On the biaxial strain in the (001) plane required for a given in-plane stress of GaIn3P4 (Amm2)

Calculations with PET-MAD-S 1.6, performed in UPET, are used to determine the biaxial strain in the (001) plane at which GaIn3P4 (Amm2) attains an in-plane stress of 0.659 GPa, to within 0.100 GPa. The set of settings at which calculations were possible is limited to -1.5, -0.75, +0.75 and +1.5 %.

Calculated at +1.5 %, the value is 1.315 GPa. At this stage the result is too high. It is known that more stretching needs more tensile stress, and the search therefore moves to +0.75 %. This setting gives 0.670 GPa. The result is therefore within the tolerance, and the search concludes.